The question is at what biaxial strain in the (010) plane the band gap of Si2GeSn3N8 (Imm2) reaches 0.754 eV, to within 0.020 eV. It is answered by calculations with PBEsol in GPAW. The set-up allows -2.4, -1.6, -0.8 and 0 % only, so any answer has to come from one of these.

At 0 % the calculation returns 0.869 eV. As the opening run used the end-most setting and the result was too high, the search can only go one way from here. -1.6 % gave 0.792 eV.

A straight line through the last two runs reaches the target at about -2.39 %. The nearest setting available is -2.4 %, which gives 0.702 eV. Search ends without a match. The target of 0.754 eV falls between the results for -2.4 % and -1.6 %, adjacent settings, and both miss by more than the tolerance. Best available: -1.6 %, giving 0.792 eV. Linear interpolation puts the target at roughly -1.94 %.